## Screening crystals of two elements for a target maximum zone-centre phonon frequency without LO shift

Which of these 10 crystals of two elements has a maximum zone-centre phonon frequency without LO shift of 235.13 cm⁻¹, within 10.00 cm⁻¹? We calculate the maximum zone-centre phonon frequency without LO shift one candidate at a time, using HISS in the unnamed plane-wave code.

Earlier calculations give the mean nearest-neighbour distance of each candidate:

| candidate | mean nearest-neighbour distance (Å) |
|---|---|
| WSi2 (I4/mmm) | 2.5688 |
| HgS (rock salt) | 2.7433 |
| FeCo (CsCl type) | 2.4848 |
| CdO (wurtzite) | 2.1789 |
| PtRu2 (Immm) | 2.6026 |
| NbS (NiAs type) | 2.5018 |
| Cu3Sn (Pmmn) | 2.6619 |
| CoN (zinc blende) | 1.8091 |
| TiCu (P4/nmm) | 2.5849 |
| NbRh3 (Cu3Au type) | 2.7109 |

Earlier results for crystals of two elements show that a larger mean nearest-neighbour distance mostly goes with a lower maximum zone-centre phonon frequency without LO shift. This guides the choice.

NbS is calculated first and gives 399.47 cm⁻¹. The result is above target. We move to a larger mean nearest-neighbour distance and pick HgS (2.7433 Å). Result: 85.04 cm⁻¹. The last two results, on a straight line, point to a mean nearest-neighbour distance of about 2.6280 Å. PtRu2 (2.6026 Å) is nearest and gives 215.07 cm⁻¹. A linear estimate puts the target at about 2.5809 Å in mean nearest-neighbour distance. The nearest candidate left is TiCu, with 2.5849 Å. Result: 330.92 cm⁻¹. Summary after four runs: the wanted crystal should have a mean nearest-neighbour distance from 2.5849 Å to 2.6026 Å. This estimate comes from the results and the search rule. No remaining candidate fits the interval. The best result was 215.07 cm⁻¹, for PtRu2.